This search covers 12 crystals that contain strontium. It seeks a formation energy of -3.0314 eV/atom (tolerance 0.1000 eV/atom) and calculates it with PBE in GPAW for one candidate at a time. The mean atomic mass of each candidate is already known:

```
candidate,structure,mean atomic mass (u)
SrSc2ZrO6,R32,36.48
SrAuBi,P6_3/mmc,164.52
Sr2Zr2Bi3Cl3,Amm2,109.10
SrMnFeBiO6,R3,50.34
BaSrF4,R-3m,50.16
Sr4Sn2BiSbP4,I4mm,86.88
Sr3Ti2NbO9,P4/mmm,39.70
SrHfAl2O6,P-3m1,41.61
SrZrZn4Si4,P4mm,55.27
Sr3In,Fm-3m,94.42
BaSrTi2S6,P-6m2,51.30
BaSrMgWO6,F-43m,52.91
```

Earlier results for crystals that contain strontium show that those with a higher mean atomic mass mostly have a higher formation energy. This guides the choice here.

The search starts with SrHfAl2O6, which gives -2.8921 eV/atom. That is too high, so a crystal with a lower mean atomic mass is next: SrSc2ZrO6, at 36.48 u. It gives -3.2212 eV/atom. Too low, so next is Sr3Ti2NbO9, with its higher mean atomic mass (39.70 u). It comes out at -3.0441 eV/atom. That matches the target of -3.0314 eV/atom, so this is the crystal sought. The search ends after three runs.